Finding the biaxial strain in the (001) plane that gives SrHF (half-Heusler) a target in-plane stress

We look for the biaxial strain in the (001) plane at which SrHF (half-Heusler) has an in-plane stress of 1.480 GPa, within 0.200 GPa, and run AM05 calculations in Quantum ESPRESSO to find it. Runs exist only at the following settings: -1.5, -0.75, +0.75 and +1.5 %.

A first run at -1.5 % returns -1.636 GPa.

The current value is too low, and more stretching needs more tensile stress. The search therefore continues with +0.75 %, where it finds 0.761 GPa.

The last two runs, joined by a straight line, point to about +1.42 %. The closest available setting, +1.5 %, gives 1.507 GPa.

That matches the target of 1.480 GPa within the tolerance, and the search ends after three runs.